At which biaxial strain in the (0001) plane does the band gap of GaInSe2 (R3m) come to 0.38 eV, within a tolerance of 0.03 eV? This is established through calculations with r2SCAN+D3(BJ) using GPAW. Structural relaxation preceded these calculations and was performed with PBE+D3(BJ). For this purpose, computations are limited to the values -1, 0, +1 and +2 %.

The first run, at -1 %, gives 1.00 eV. At the limit of the range the value obtained was higher than required. The search therefore moves inward to 0 %, for which the calculation gives 0.78 eV. Drawing a straight line through the two most recent runs gives an estimate of about +1.8 %. Of the available settings, +2 % lies nearest, and the run there gives 0.37 eV. The result is therefore close enough to the target of 0.38 eV, and the search ends after three runs.